An energy above the bulk of 0.24 J/m² is wanted, within 0.01 J/m². The candidates are 8 sheets that contain tellurium. Each is calculated in turn, with r2SCAN+D3(BJ) in GPAW 26.7.0.

For each candidate, layer spacing has already been calculated. The results are given in the table.

```
candidate,form,layer spacing (Å)
HgPbTe2,3 layers,8.4853
PdPtTeS,4 layers,6.3214
BiTeI,2 layers,7.0695
NbRhTe2Se2,2 layers,6.4913
GeTeSe,2 layers,6.5871
Ga5InTe6,2 layers,8.5767
GaInTe2,3 layers,8.7578
In2Te5,2 layers,6.8556
```

Earlier results for sheets that contain tellurium show that those with a larger layer spacing mostly have a lower energy above the bulk. This is used to guide the choice.

The first candidate is BiTeI. Its energy above the bulk comes out as 0.26 J/m². This is too high. So a crystal with a larger layer spacing is taken next: HgPbTe2, with 8.4853 Å. It gives 0.28 J/m². For HgPbTe2, the value moved the wrong way. The layer spacing is therefore not the only factor. The search goes on. Since the value exceeds the target, the next candidate should have a larger layer spacing. The choice falls on GaInTe2 (8.7578 Å), which gives 0.24 J/m². The target of 0.24 J/m² is met by this crystal. The search stops here.